I search 11 crystals that contain germanium for an elastic constant C44 of 51 GPa, allowing 5 GPa. One candidate at a time, I compute the elastic constant C44 with MACE-MPA-0+D3(BJ) in MACE. Here is the formation energy of each candidate as known from earlier calculations.

| candidate | formation energy (eV/atom) |
|---|---|
| GeSn4Se10 (P-3m1) | -0.362 |
| Si3Ge6SnPb2 (P31m) | 0.187 |
| MgCu2GeTe4 (I-4) | -0.187 |
| GeO2 (rutile) | -1.888 |
| ScNbSiGeO8 (I-4m2) | -2.746 |
| MgGeN2 (R3m) | -0.545 |
| Sr2SiGeN4 (I-4) | -1.051 |
| GeBiTe3 (R-3) | -0.160 |
| GeSn2Se6 (P-31m) | -0.330 |
| Be2SiGeAs4 (I-4) | -0.171 |
| TiMnIrGe (F-43m) | -0.540 |

In earlier results for crystals that contain germanium, the elastic constant C44 is mostly lower when the formation energy is higher. This tells me which candidate to try.

For GeO2, my first candidate, I obtain 144 GPa. The value is too high, so the next candidate is GeBiTe3, with a higher formation energy of -0.160 eV/atom. It yields 19 GPa. I draw a straight line through the last two results. It meets the target at a formation energy near -0.602 eV/atom, so I take MgGeN2, with -0.545 eV/atom, and get 48 GPa. The result is within the tolerance, so this is the crystal I wanted.